The search asks which of 16 crystals that contain aluminium has a minimum direct gap of 3.02 eV, within 0.10 eV. The minimum direct gap is calculated with optB88-vdW in CP2K, one candidate at a time.

Values of the formation energy for all candidates, taken from earlier calculations, appear in the following table.

```
candidate   structure  formation energy (eV/atom)
Al3Ga2As5         R3m                      -0.514
InAlN2           P3m1                      -0.768
Al2Au2SeS3         C2                      -0.739
AlInB2N4         P3m1                      -0.557
AlGa4N5         I-4m2                      -0.788
AlB4N5            R3m                      -1.224
Al2Cu2SeS3         C2                      -0.948
Li2Al2SeS3         C2                      -1.461
NbAlC2         P6_3mc                      -0.111
YSc2AlN4         Pmmm                      -1.887
LiAlS2           R-3m                      -1.491
AlB5N6           Amm2                      -1.194
VAlC2          P6_3mc                      -0.070
Al3Ga2InN6       P3m1                      -1.020
Al2SbAs           R3m                      -0.422
Al6GaSbAs6        R3m                      -0.529
```

Since earlier results for crystals that contain aluminium show that those with a higher formation energy mostly have a smaller minimum direct gap, the formation energy served as a guide in choosing the next candidate.

A first calculation, for Al2Cu2SeS3, returns 1.39 eV. Since the value lies below the target, the search moves to a lower formation energy and takes LiAlS2 (-1.491 eV/atom), which yields 3.09 eV. This crystal is therefore the one the search was looking for, found after two runs.